### The formation energy across crystals of space group R-3: looking for a given value

Among 12 crystals of space group R-3, one with a formation energy of -2.42 eV/atom is wanted. Results within 0.09 eV/atom count as a match. The formation energy comes from PBE+U calculations in VASP, done for one candidate after another. The mean atomic mass is already known for every candidate. It is listed in the table below.

| candidate | mean atomic mass (u) |
|---|---|
| Mn8AgO13 | 34.3 |
| AlFeO3 | 26.2 |
| CaCrB2O6 | 21.0 |
| Gd3CoCu3Au2 | 123.9 |
| NiSnC2O6 | 29.7 |
| Mn3CdO7 | 35.4 |
| CoAg3F6 | 49.7 |
| NaTi2Mn6O13 | 29.8 |
| Li8MnO6 | 13.8 |
| MnAg8O6 | 67.6 |
| Sr2CoB6O12 | 23.4 |
| Ba2CoB6O12 | 28.1 |

The choice of candidate follows earlier results. For crystals of space group R-3, the mean atomic mass and the formation energy mostly rise together.

For the first run, I chose CoAg3F6. Its calculated formation energy is -1.62 eV/atom.

This is too high. The next choice is Sr2CoB6O12, which has a lower mean atomic mass of 23.4 u. Its result is -2.86 eV/atom.

The last two results define a straight line. On this line, the target lies at a mean atomic mass of about 32.7 u. The next candidate is Mn8AgO13, with 34.3 u. It gives -1.79 eV/atom.

Following a linear estimate, the target should lie at a mean atomic mass of about 27.9 u. No remaining crystal is closer to this than Ba2CoB6O12, at 28.1 u. Its result is -2.88 eV/atom.

This result is too low. So the next candidate should have a higher mean atomic mass. I chose NaTi2Mn6O13, with a mean atomic mass of 29.8 u. It gives -2.39 eV/atom.

The result lies within the tolerance. This crystal is the answer, found after five runs.